Among 14 crystals of space group R3m, the task is to find one with a lattice thermal conductivity at 300 K of 11.48 W/(m K), within 2.00 W/(m K). Candidates were run with PBEsol in VASP, one by one.

For reference, here is the transverse speed of sound of every candidate, taken from previous calculations.

\begin{tabular}{lr}
\hline
candidate & transverse speed of sound (km/s) \\
\hline
AlIn4As5 & 2.3 \\
Cd5TeSeS3 & 1.7 \\
Mg2ZnCd2Te5 & 1.7 \\
Al3B2As3P2 & 3.9 \\
AlBAsN & 4.9 \\
GeSe & 2.4 \\
Al2GaIn2P5 & 3.3 \\
Al4As3P & 3.5 \\
Al3Ga2As3P2 & 3.4 \\
Ga3In2As2P3 & 2.8 \\
Al4AsP3 & 4.0 \\
ZnCdSeS & 2.1 \\
ScAl2GaN4 & 5.6 \\
MgZnO2 & 3.2 \\
\hline
\end{tabular}

Among crystals of space group R3m, a higher transverse speed of sound has mostly gone with a higher lattice thermal conductivity at 300 K in earlier results, and the search uses this. Starting with AlBAsN, the calculated lattice thermal conductivity at 300 K is 134.18 W/(m K). Above the target, so the search turns to a lower transverse speed of sound. For Cd5TeSeS3, with a transverse speed of sound of 1.7 km/s, the result is 3.24 W/(m K). Below the target, so the search turns to a higher transverse speed of sound. For AlIn4As5, with a transverse speed of sound of 2.3 km/s, the result is 15.26 W/(m K). A straight line through the last two results puts the target at a transverse speed of sound of about 2.1 km/s. Of the crystals left, ZnCdSeS comes nearest (2.1 km/s), and it gives 10.36 W/(m K). This crystal is the one we were looking for, so the search stops here.